# Finding the pressure that gives InBN2 (R3m) a target lattice parameter c

I look for the pressure at which the lattice parameter c of InBN2 (R3m) comes to 15.4966 Å, within 0.0060 Å, using PET-OMAD-S in UPET. Runs were possible only at 0, 2.5, 5 and 10 GPa, so the answer is limited to these settings.

Starting at 0 GPa, I get 15.5250 Å.

The last result was too high. Since pressure usually shortens the lattice parameters, the target lies toward 2.5 GPa, and that run gave 15.4946 Å.

It meets the target of 15.4966 Å within the tolerance, so I made no further runs.

An interpolation between runs puts exactly 15.4966 Å at about 2.34 GPa.